**The biaxial strain in the (0001) plane at which AlFeBi2O6 (R-3) attains a prescribed mean nearest-neighbour distance**

The biaxial strain in the (0001) plane is varied until the mean nearest-neighbour distance of AlFeBi2O6 (R-3) lies within 0.0020 Å of 2.0575 Å. The mean nearest-neighbour distance is obtained with SevenNet-l3i5 in SevenNet. Only the settings -2, -1, 0, +1 and +2 % are available for calculation.

Starting at 0 %, the result is 2.0408 Å. The search has so far given a value that is too low. We used the fact that stretching a crystal usually moves its atoms apart to choose the next setting. That setting is +2 %. The result is 2.0576 Å. The target is met within the tolerance. The search ends with this run.